Matching of a target minimum direct gap within a set of films that contain tellurium

Among 12 films that contain tellurium, the one with a minimum direct gap of 1.49 eV, within 0.07 eV, is sought. The minimum direct gap is calculated for one candidate at a time with PBEsol in VASP.

For each candidate, the mean nearest-neighbour distance has been obtained in earlier calculations. These values are collected in the table below.

| candidate | crystal structure | film | mean nearest-neighbour distance (Å) |
|---|---|---|---|
| NaSbTeSe(11-20) | R3m | 6.3 Å | 2.765 |
| Zn5Si5Te2C5S3(11-20) | – | 8 Å, Te at the surface | 1.998 |
| CdPbTeS(11-20) | R3m | 8.4 Å | 2.662 |
| GeTe2O6(010) | P2_1/c | 6.9 Å | 1.909 |
| BeCd4Te3Se2(010) | Cm | 4.3 Å | 2.487 |
| Cd5TeSe2S2(100) | Imm2 | 4.3 Å | 2.522 |
| MgZnHg3Te5(100) | Imm2 | 4.5 Å | 2.693 |
| Cd5Te4Se(11-20) | R3m | 9.1 Å | 2.719 |
| Mg3TeSeS(11-20) | P3m1 | 6.4 Å | 2.496 |
| Pb3TeSeS(100) | I4mm | 8.7 Å | 2.872 |
| YAgTe2(100) | P-42_1m | 13.8 Å | 2.821 |
| Sc2Ge2Te3Se2(010) | Cm | 5.7 Å | 2.658 |

In earlier results for films that contain tellurium, the mean nearest-neighbour distance and the minimum direct gap mostly change in opposite directions. This relation, limited to films that contain tellurium, served as a guide in the search. The search is started with Mg3TeSeS(11-20), which gives 2.37 eV. A crystal with a larger mean nearest-neighbour distance is required because the result lies above the target. Pb3TeSeS(100), with a mean nearest-neighbour distance of 2.872 Å, is calculated next and gives 0.83 eV. A linear estimate from the two most recent results points to a mean nearest-neighbour distance of about 2.711 Å. The nearest remaining candidate is Cd5Te4Se(11-20), with 2.719 Å, for which 1.36 eV is obtained. From a linear estimate, a mean nearest-neighbour distance of about 2.681 Å is expected to give the target. The calculation is therefore performed for MgZnHg3Te5(100) (2.693 Å), the closest remaining candidate, giving 1.51 eV. This is within the tolerance of the target, 1.49 eV, and this crystal is therefore identified as the one sought. The search ended after four runs.